We want the lattice parameter b of Li2PdH2 (I4/mmm) to come to 4.49 Å, within 0.02 Å, and ask which share of Li replaced by Ag achieves this. The answer comes from r2SCAN calculations in VASP. Only the settings 0, 25, 50, 75 and 100 % are open to calculation, and no values in between can be tried.

Starting at 100 %, we find 4.67 Å.

An extreme setting was used first, and it produced a value above what we want. The search can only go one way from there. The next run, with 50 %, gives 4.50 Å.

This is within the tolerance, and the search ends here after two runs.